Runs with PBE in CP2K are made on 8 crystals that contain zinc, one candidate at a time, to find one with a band gap of 1.7 eV to within 0.1 eV. Before these calculations, all structures were relaxed with PBEsol. The mean atomic mass of every candidate is already known and is listed below.

\begin{tabular}{lr}
\hline
candidate & mean atomic mass (u) \\
\hline
Zn5Te3Se2 (R3m) & 86.8 \\
CaZn2 (P6/mmm) & 56.9 \\
ZnGeN2 (P2\_1/c) & 41.5 \\
Zn3Sb2 (P4\_2/nmc) & 87.9 \\
ZnIn4CdSe8 (C2) & 90.6 \\
ZnAlPd4 (Pmn2\_1) & 86.3 \\
ZnCuTe2 (P4/mmm) & 96.0 \\
Zn5SeS4 (R3m) & 53.4 \\
\hline
\end{tabular}

Earlier results for crystals that contain zinc show that those with a higher mean atomic mass mostly have a smaller band gap, which guides the choice here. We begin with Zn5Te3Se2. Its band gap is calculated as 0.6 eV. That is too low, so a crystal with a lower mean atomic mass is next: CaZn2, whose mean atomic mass is 56.9 u. It gives 0.0 eV. CaZn2 does not follow the rule of thumb: its result is further from the target. Mean atomic mass alone is not enough to guide the choice, and we go on. Since that is too low, ZnGeN2 is run next for its lower mean atomic mass (41.5 u). It gives 1.7 eV. That is the one. Three runs in all.